Here the goal is a volume per atom of 13.070 Å³ for CaCO3 (Ama2), within 0.020 Å³, and the setting to vary is biaxial strain in the (001) plane. All runs use PBE in VASP. Keep in mind that calculations could only be done for -1, 0, +1 and +2 %.

First try: −1 %, which gives 12.727 Å³. Given that stretching a crystal usually gives it more volume and that the result is too low, +1 % is next. That run returned 12.959 Å³.

The last two results, joined by a straight line, hit the target at roughly +2.0 %. So next is +2 %, giving 13.058 Å³. With that, the target is met within tolerance and no further runs are needed.

For reference, this table lists every run from the steps above, in order.

| strain (%) | volume per atom (Å³) |
|---|---|
| −1 | 12.727 |
| 1 | 12.959 |
| 2 | 13.058 |